The question was which of 13 crystals that contain copper would reach a longitudinal speed of sound of 4.998 km/s, to within 0.100 km/s. To answer it, the longitudinal speed of sound was calculated for one candidate after another with PET-OMAD-S, using UPET 0.3.1. Before the search, the volume per atom of each candidate was collected from earlier calculations:

| candidate | structure | volume per atom (Å³) |
|---|---|---|
| GaInCu2Se4 | I-4 | 22.772 |
| Cu5AuSn4Bi2 | Cm | 19.831 |
| CuGePS | R3m | 18.442 |
| Mg4Cu4SnSb3 | P-43m | 19.393 |
| Al2CuRh | P4/mmm | 12.993 |
| InCuAu2 | P3m1 | 16.956 |
| Cu4BrCl3 | P-43m | 19.258 |
| InCuTeS | R3m | 25.565 |
| Ti3Ta3Cu2Ru4 | P-3m1 | 14.685 |
| AlNiCu | Imm2 | 11.714 |
| InCuAu2Sb | P3m1 | 19.710 |
| InCuAu2 | P-6m2 | 17.032 |
| CuAu3Sb4 | P2/m | 22.091 |

Among crystals that contain copper, a larger volume per atom had mostly come with a lower longitudinal speed of sound in earlier results, so this trend was followed when picking candidates. The search began with CuGePS. Its longitudinal speed of sound came out as 5.456 km/s. The value was too high. The next candidate therefore had a larger volume per atom: Cu5AuSn4Bi2, with 19.831 Å³, which gave 3.526 km/s. The last two results, joined by a straight line, pointed to a volume per atom of about 18.772 Å³. The next candidate was therefore Cu4BrCl3, with 19.258 Å³, and it gave 3.963 km/s. In total, three runs were made. Judging from the results and the rule used for the search, the volume per atom of the wanted crystal was expected to lie between 18.442 Å³ and 19.258 Å³. None of the remaining candidates had a volume per atom in this range, so the search ended there. The closest value had been 5.456 km/s, obtained for CuGePS.